For AgCl (rock salt) I wanted the pressure at which the lattice parameter a reaches 5.34 Å, within 0.01 Å. I searched for it with PBEsol calculations in ABINIT 10.8.3. The settings are limited to 0, 1, 2 and 4 GPa, so any run has to use one of them.

My first run was at 0 GPa. It gave 5.45 Å.

At this point the result was too high. It is known that pressure usually shortens the lattice parameters, and that told me which side to search on. The next setting was 2 GPa, with a result of 5.39 Å.

A straight line through the last two runs reaches the target at about 3.7 GPa. The nearest setting available is 4 GPa, and it gave 5.34 Å.

Since this lies within the tolerance, no further runs were needed. The search took three runs in total.